The aim is to find the pressure that brings the density of Ti3Al (P6_3/mmc) to 4.561 g/cm³, within a tolerance of 0.009 g/cm³. The calculations are carried out with PET-OMAD-S in UPET 0.3.1. Only the settings 0, 1.5, 3 and 4.5 GPa were available for the calculations.

A first calculation was made at 0 GPa. It gave 4.391 g/cm³.

The present result is too low, and because pressure raises the density, the appropriate side of the range is clear. The next run, at 1.5 GPa, returned 4.450 g/cm³.

According to a linear estimate based on the last two runs, the target lies at about 4.3 GPa. The nearest possible setting is 4.5 GPa, and it gave 4.563 g/cm³.

This result falls within the accepted tolerance around the target of 4.561 g/cm³. No further setting was tested.